The question addressed here is what share of K replaced by Cs gives K3TeH (Pm-3m) a mean nearest-neighbour distance of 3.1370 Å, to within 0.0100 Å. Each step is a calculation with PBEsol, carried out in GPAW. The available settings are limited to 0, 33.3, 66.7, 83.3 and 100 %.

The first run, at 66.7 %, gives 3.0395 Å. Too low so far. To establish the direction, a second point is taken at 83.3 %, which yields 3.0472 Å. The last step went in the right direction but not far enough, so the next run is at 100 %, further on. It gives 3.1337 Å. This is within the tolerance of the target, so the search ends here.